# Target pressure of TiAl (P4/mmm): determination of the required isotropic strain

The isotropic strain at which the pressure of TiAl (P4/mmm) reaches -10 GPa within 2 GPa is sought. It is determined by r2SCAN calculations with the unnamed plane-wave code. Calculations can be carried out only at -1.89, -0.36, +0.81, +1.07 and +5.2 %.

The first run, at -0.36 %, gives 1 GPa. It is known that compressing the lattice raises the pressure. With the current value too high, +1.07 % was therefore chosen next, and -4 GPa was obtained. The direction was right, but the change was too small. At +5.2 %, further on, -14 GPa is obtained. No setting meets the target. The target of -10 GPa lies between the results for the neighbouring settings +1.07 % and +5.2 %, but neither result is within the tolerance. The closest is +5.2 %, with -14 GPa. A straight-line interpolation between the two reaches the target at about +3.55 %.

All runs described above are listed below in the order in which they were made.

```
strain (%),pressure (GPa)
-0.36,1
1.07,-4
5.2,-14
```